Here the goal is a lattice parameter a of 2.82 Å for CoSi (CsCl type), within 0.01 Å, and the setting to vary is share of Si replaced by Ge. All runs use PBEsol in VASP 6.6.1. Settings other than 0, 25, 50, 75 and 100 % could not be run, so only those values are covered.

A first run at 0 % yields 2.75 Å. With the first run at the end of the range already too low, the search could only move one way. Running 50 % gave 2.82 Å. That is within tolerance of the target, so the search stops here.